**On the biaxial strain in the (001) plane required for a given density in NiPt3Si2Ge2 (Pm)**

The question addressed here is what biaxial strain in the (001) plane gives NiPt3Si2Ge2 (Pm) a density of 12.21 g/cm³, allowing a deviation of 0.02 g/cm³. It is answered by calculations with PBEsol in VASP 6.6.1. The setting may take the values -4.5, -3, -1.5 and 0 % and no others.

The value obtained at 0 %, the starting point, is 11.87 g/cm³. So far the value is too low. It is known that stretching a crystal usually lowers its density. The search therefore continues with −1.5 %, and the result is 12.04 g/cm³. Fitting a straight line to the two most recent points suggests about −3.0 %. The closest setting that can be used is −3 %, where the result is 12.21 g/cm³. As this lies within the tolerance around the target value, 12.21 g/cm³, the search stops here after three runs.